For Pt (fcc), which pressure brings the volume per atom to 14.742 Å³? We accept a result within 0.010 Å³. Calculations are done with PBEsol, using GPAW 26.7.0. Runs are possible only at 0, 1.5, 3, 4.5 and 6 GPa.

At 0 GPa, the first run gives 15.041 Å³.

We try 1.5 GPa next, because the value is too high and pressure lowers the volume per atom. The run gives 14.963 Å³.

The linear estimate from the last two runs is about 5.7 GPa. We take 6 GPa, the closest available setting. The result is 14.744 Å³.

The result lies within the tolerance, so the search is over.